Finding the biaxial strain in the (0001) plane that gives Al5GaP6 (P31m) a desired density

We want to find the biaxial strain in the (0001) plane at which Al5GaP6 (P31m) has a density of 2.551 g/cm³, to within 0.006 g/cm³, using GFN1-xTB calculations in tblite. Calculations are available only at the following settings: -1.6, -0.8, 0, +0.8 and +1.6 %.

A first calculation at 0 % yields 2.501 g/cm³.

With the result too low, we can rely on a simple physical fact: stretching a crystal usually lowers its density. The setting that this suggests next is -1.6 %, and it gives 2.564 g/cm³.

The target lies between the results at -1.6 % and 0 %, so we try -0.8 %, which lies between them. It gives 2.533 g/cm³.

No available setting reaches the target of 2.551 g/cm³ within the tolerance. The neighbouring settings -1.6 % and -0.8 % give results on either side of the target, but both fall outside it. The closest is -1.6 %, with 2.564 g/cm³. A straight line between the two results would reach the target at about -1.26 %.